## Which of the crystals that contain aluminium had the wanted formation energy

The goal was to find, among 10 crystals that contain aluminium, a crystal with a formation energy of -0.764 eV/atom, give or take 0.040 eV/atom. Candidates were calculated one by one with PBEsol in VASP. Earlier calculations had already given the mean nearest-neighbour distance of each candidate, as listed below.

```
candidate            mean nearest-neighbour distance (Å)
AlGaIn2SbAs3 (Pmm2)                                2.543
Li4AlAgPt2 (R-3m)                                  2.526
ZrAlMoN3 (I4mm)                                    2.063
LuAlGa2Se6 (R3)                                    2.536
Al2B2PN3 (Amm2)                                    1.770
YScAlInN4 (P2/m)                                   2.196
ScAlFe2O6 (R3)                                     1.925
Al4Cu4PdSn (Cm)                                    2.478
Al4Co2RhRu (Pmm2)                                  2.477
ScAlB2N4 (R3m)                                     1.682
```

Previous calculations on crystals that contain aluminium had shown a tendency for the formation energy to be higher when the mean nearest-neighbour distance was larger. That tendency guided which candidate came next.

The search began with Li4AlAgPt2, which gave -0.421 eV/atom.

Too high, and the search moved to a smaller mean nearest-neighbour distance, choosing YScAlInN4 (2.196 Å), which gave -1.192 eV/atom.

Joining the last two results with a straight line suggested a mean nearest-neighbour distance near 2.379 Å. Al4Co2RhRu, at 2.477 Å, was the nearest remaining choice and gave -0.751 eV/atom.

That was close enough to -0.764 eV/atom, so this crystal was the one the search had been looking for. It took three runs.